## Pt (fcc): surface energy controlled by thickness of a film with (001) faces

The surface energy of Pt (fcc) is to be brought to 2.039 J/m², within 0.007 J/m², by varying the thickness of a film with (001) faces. Each run is a MACE-MPA-0 calculation in MACE. Runs are possible only at the following settings: 3.9, 5.9, 7.9 and 9.9 Å.

At 3.9 Å the first run gives 1.909 J/m². An extreme setting was tried first, and its value is too low. The search therefore moves to the remaining side, starting with 5.9 Å, which yields 1.941 J/m². The step helped but did not reach the target. A run further on, at 9.9 Å, yields 2.039 J/m². The result is close enough to 2.039 J/m², and the search is complete after three runs.